The question is which pressure gives Al2SbP (P3m1) a density of 3.459 g/cm³, allowing 0.005 g/cm³. It is settled by PET-MAD-S 1.6 calculations in UPET 0.3.1. Calculations are available only at the following settings: 0, 0.5, 1 and 2 GPa.

The first run, at 2 GPa, gives 3.562 g/cm³. At this point the value is too high. From physics, pressure raises the density, so 0.5 GPa comes next, with a result of 3.483 g/cm³.

Drawing a straight line through the two latest results puts the target near 0.04 GPa. At 0 GPa, the nearest setting, the result is 3.456 g/cm³. That result meets the target of 3.459 g/cm³ within the tolerance, so no further runs are needed.

In the table that follows, each run is given in the order it was carried out.

```
pressure (GPa)  density (g/cm³)
2                         3.562
0.5                       3.483
0                         3.456
```